## Target mean nearest-neighbour distance for Ir (fcc): search over thickness of a film with (111) faces

The search looks for the thickness of a film with (111) faces that brings the mean nearest-neighbour distance of Ir (fcc) to 2.6874 Å within 0.0020 Å, using PBE calculations in VASP. Each run must use one of the following settings: 4.5, 6.7, 8.9 and 11.2 Å.

Run 1 at 8.9 Å: 2.7043 Å. The result lies above the target, and a single run gives no direction. The run at 6.7 Å gives 2.6880 Å. This is within the tolerance, so the search ends.